15 crystals of space group P4/mmm that contain oxygen are candidates. Goal: maximum zone-centre phonon frequency without LO shift 470.59 cm⁻¹ within 9.00 cm⁻¹. The maximum zone-centre phonon frequency without LO shift of each is computed in turn with MACE-MPA-0 in MACE 0.3.16. Bulk modulus from earlier calculations, by candidate:

| candidate | bulk modulus (GPa) |
|---|---|
| Ba2TaFeO6 | 141.28 |
| LaMgNO | 99.85 |
| Ba2NbCoO6 | 114.21 |
| RbRu2BiO6 | 160.71 |
| RbLaSn2O6 | 141.43 |
| Ba3CaN2O | 48.68 |
| CsGaRe2O6 | 147.89 |
| CaAl2PbO6 | 129.49 |
| Ba2ZrRuO6 | 158.34 |
| Cs2TaNbO6 | 166.26 |
| Ba3ZrSn2O9 | 137.21 |
| EuSnSO2 | 91.74 |
| CdPdO2 | 147.62 |
| La2NiSiO6 | 188.10 |
| SrCaRu2O6 | 171.84 |

Among crystals of space group P4/mmm that contain oxygen, a higher bulk modulus mostly goes with a higher maximum zone-centre phonon frequency without LO shift, according to earlier results. The search uses this.

The first candidate is CaAl2PbO6, with a maximum zone-centre phonon frequency without LO shift of 603.65 cm⁻¹. Too high. Next is LaMgNO, with the lower bulk modulus of 99.85 GPa, giving 470.98 cm⁻¹. This is the crystal that was sought. The search ends.